Among 11 crystals that contain aluminium, we look for one with an effective electron mass of 0.218 mₑ, to within 0.010 mₑ. Candidates are calculated one after another with PBE in SIESTA 5.4.2. The crystal structures had been relaxed with PBEsol before these calculations. From earlier calculations, the candidates have the following band gaps:

| candidate | band gap (eV) |
|---|---|
| Al7GaAs6P2 (Imm2) | 1.3 |
| Zn2Al3GaO8 (R-3m) | 3.7 |
| YAl4Ga3N8 (Pm) | 2.4 |
| Ba2TaAlO6 (Fm-3m) | 3.6 |
| Al6AsP5 (Pm) | 1.4 |
| Al3In3Sb2As3P (P31m) | 0.6 |
| Zn2Al3InO8 (R-3m) | 2.9 |
| AlGa2P3 (P3m1) | 1.6 |
| Y2AlGaN4 (Cm) | 1.4 |
| LaScAlBiO6 (R3) | 2.9 |
| Y4AlGaN6 (R3) | 2.1 |

Earlier results for crystals that contain aluminium show that those with a larger band gap mostly have a larger effective electron mass. This guides the choice of the next candidate.

The first candidate is Al6AsP5, with an effective electron mass of 0.315 mₑ.

The result is too high. With a smaller band gap of 0.6 eV, Al3In3Sb2As3P is next and gives 0.062 mₑ.

Linear estimate for the band gap: about 1.1 eV. The nearest remaining candidate, Al7GaAs6P2 at 1.3 eV, gives 0.214 mₑ.

The match is within the tolerance, so the search over crystals is complete.